Finding the strain along [110] under uniaxial stress at which Ta3NbRu4 (I4/mmm) reaches a target density

The question addressed here is the strain along [110] under uniaxial stress needed for the density of Ta3NbRu4 (I4/mmm) to reach 13.619 g/cm³ within 0.004 g/cm³. It is answered by PET-MAD-S 1.6 calculations run in UPET. Calculations are available only at -1.6, -0.8, 0, +0.8 and +1.6 %.

The first run, at 0 %, gives 13.644 g/cm³. It is known that stretching a crystal usually lowers its density. Given a result that is too high, the search continued with +1.6 %, which gave 13.608 g/cm³. A linear estimate from the last two runs places the target near +1.11 %. The closest setting that can be used is +0.8 %, and it yields 13.617 g/cm³. With this result inside the tolerance, the search is complete.